Finding the share of Te replaced by Se that gives WSnTe4 (Imma) a target lattice parameter a

At which share of Te replaced by Se does the lattice parameter a of WSnTe4 (Imma) come to 6.8099 Å, within 0.0100 Å? Calculations with PET-OMAD-S in UPET answer the question. The data set contains runs at 0, 50, 75 and 100 % only.

A first run at 50 % returns 6.9706 Å.

The result exceeds the target. To learn which way to move, we add a run at 100 % and get 6.8112 Å. The target, 6.8099 Å, is reached within the tolerance, and the search stops.